Calculations with VASP at the rSCAN level are employed to determine the thickness of a hydrogen-capped film with (111) faces at which the minimum direct gap of C (diamond) equals 3.072 eV within 0.020 eV. The structures had been optimised beforehand with PBEsol, a different method from that of the present calculations. In practice this question can only be addressed at 4.1, 8.2, 12.3 and 16.4 Å, since these are the only settings at which runs are possible.

The first run, at 4.1 Å, gives 3.364 eV.

A value that is too high at the very end of the range leaves only the settings on one side to be tried, and the search accordingly moved to 12.3 Å, where the result was 3.070 eV.

The result is therefore close enough to the target, and the search concluded after two runs.